## Selecting from crystals of space group P3m1 that contain sulfur by density

The aim is to find which of 15 crystals of space group P3m1 that contain sulfur has a density of 7.836 g/cm³, within 0.200 g/cm³. The density is calculated for one candidate at a time with PBEsol in VASP.

The mean atomic mass is already known for every candidate and is listed below.

```
candidate   mean atomic mass (u)
In2CS                      68.43
SnPbSeS                   109.24
MnBiSeS                    93.74
Zn6TeSeS4                  60.59
AuSbS2                     95.71
Zn6TeSe3S2                 68.41
Mg3SeS2                    36.00
Be3HgSe2S2                 56.21
Mg3CdSeS3                  45.06
CdHgS2                     94.28
Hg6TeSe3S2                136.01
ZnCd2TeS2                  80.32
Cd6TeSe3S2                 91.92
Mg5HgSe2S4                 50.69
Cd4Pb2SeS5                 91.94
```

Earlier results for crystals of space group P3m1 that contain sulfur show that those with a higher mean atomic mass mostly have a higher density. This guides the choice of the next candidate. The search starts with Mg3CdSeS3, which gives 3.125 g/cm³. To bring the value up, Hg6TeSe3S2 is calculated next, with a higher mean atomic mass of 136.01 u. It yields 7.863 g/cm³. This crystal meets the target, which ends the search.